Dependence of the band gap of AlCuAsCl (R3m) on the biaxial strain in the (0001) plane and search for a target value

The aim is to identify the biaxial strain in the (0001) plane for which the band gap of AlCuAsCl (R3m) equals 1.01 eV to within 0.01 eV. This is addressed by calculations with Quantum ESPRESSO 7.5 at the PBEsol level. The set of settings for which runs are possible is limited to -2.4, -1.2, 0, +1.2 and +2.4 %.

The initial run is performed at 0 % and gives 0.97 eV. A second run is required because the first value lies below the target and a single point does not indicate the direction. At +1.2 %, 1.01 eV is obtained. This result meets the target within the tolerance. The search was accordingly concluded, two runs having been made in all.